**Finding the right biaxial strain in the (10-10) plane for the band gap of K3NaS2O8 (P-3m1)**

We looked for the biaxial strain in the (10-10) plane that brings the band gap of K3NaS2O8 (P-3m1) to 8.10 eV, with a tolerance of 0.02 eV, using PBE0@PBE in GPAW. All crystal structures come from an earlier relaxation with PBEsol. Our choice was restricted to the settings we could actually run, which were -1.2, 0, +1.2 and +2.4 %.

We started at 0 % and got 8.22 eV. The result is too high. With only one point the direction is unclear, so we checked +1.2 % as well: 8.09 eV. That is within the tolerance, so the search stops here. To hit 8.10 eV exactly, interpolation between the runs suggests a setting of about +1.11 %.